Finding the strain along [0001] under uniaxial stress that gives Co3Ge2 (P-6m2) a chosen mean nearest-neighbour distance

The mean nearest-neighbour distance of Co3Ge2 (P-6m2) is to be brought to 2.3120 Å, within 0.0010 Å, by a suitable choice of strain along [0001] under uniaxial stress. The calculations use CHGNet 0.3.0 in the chgnet package. Calculations can be run only at the settings -1.5, -0.75, 0, +0.75 and +1.5 %, so the answer has to be taken from among these values.

The result of the first run, at +0.75 %, is 2.3351 Å. It is known that stretching a crystal usually moves its atoms apart. As the value obtained so far is too high, the search moves to -0.75 %, and the result there is 2.3201 Å. Following a straight line through the last two runs, the target lies near -1.56 %. The next run uses -1.5 %, the nearest setting, and gives 2.3121 Å. This meets the target of 2.3120 Å within the tolerance, and no further runs are needed.